The aim is to find, among 9 crystals of space group C222, a crystal with a band gap of 1.8 eV, allowing 0.2 eV. Calculations with GLLB-SC in GPAW are done for one candidate after another. The geometries were taken from an earlier relaxation with PBE.

The following table gives the mean atomic mass, already available for all candidates.

```
candidate   mean atomic mass (u)
Zn3SeS2                    56.54
GaAlAs2                    61.64
ZrSi2O6                    27.04
Si8GeSnC10                 26.81
Si2GeO6                    24.98
TiSi2O6                    22.23
Ti2CO6                     22.64
Si2SnO6                    30.10
Ga6P5N                     48.93
```

Within crystals of space group C222, earlier results link a higher mean atomic mass to a smaller band gap in most cases, which offers a guide for the search.

Starting with Si2SnO6, we obtain a band gap of 6.2 eV. Being above the target, this result leads us to Zn3SeS2, which has a higher mean atomic mass of 56.54 u. The calculation returns 1.9 eV. This crystal is therefore the one being looked for, and the search stops.